### Determination of the biaxial strain in the (0001) plane that sets the Fermi velocity of IrMo (R-3m)

Calculations with PBEsol in the unnamed plane-wave code determine which biaxial strain in the (0001) plane brings the Fermi velocity of IrMo (R-3m) to 6.30 ×10⁵ m/s, within 0.02 ×10⁵ m/s. The available settings are restricted to 0, +1.5, +3 and +4.5 %.

The first run, at 0 %, gives 6.36 ×10⁵ m/s. Because the starting setting lies at the edge of the range and its result is too high, the remaining settings all lie on one side. Of these, +1.5 % is run next and yields 6.29 ×10⁵ m/s. The run at +1.5 % gives 6.29 ×10⁵ m/s, which meets the target of 6.30 ×10⁵ m/s. The search is complete after two runs. By interpolation, the value would equal 6.30 ×10⁵ m/s exactly at about +1.29 %.